For ScNb3 (P2/m), the strain along [100] under uniaxial stress is sought at which the volume per atom comes to 18.24 Å³, with a tolerance of 0.01 Å³. Each run is a PBEsol calculation in GPAW 26.7.0. Calculations are available only at -3, -2, -1 and 0 %.

A first calculation at 0 % yields 18.32 Å³. It is known that stretching a crystal usually gives it more volume. Given a result that is too high, the search continued with −1 %, which gave 18.28 Å³.

A straight line through the last two runs reaches the target at about −2.0 %. The nearest available setting is −2 %, which gives 18.23 Å³. This satisfies the tolerance around the target 18.24 Å³, and the search concludes after three runs.